GaIn3P4 (Amm2): biaxial strain in the (001) plane required for a given density

Question: at which biaxial strain in the (001) plane does the density of GaIn3P4 (Amm2) reach 4.531 g/cm³, within 0.005 g/cm³? Answered by calculations with r2SCAN in VASP. Restriction: the setting is limited to 0, +0.75, +1.5 and +2.25 %.

First run, at 0 %: 4.594 g/cm³.

It is known that stretching a crystal usually lowers its density. With the value too high, the search moves to +0.75 %, which gives 4.561 g/cm³.

Estimate (straight line, last two runs): +1.43 %. Available setting closest to it: +1.5 %, with 4.530 g/cm³.

4.530 g/cm³ at +1.5 % is within the tolerance. Search finished after three runs.

The following table gives every run above, in chronological order.

```
strain (%)  density (g/cm³)
0                     4.594
0.75                  4.561
1.5                   4.530
```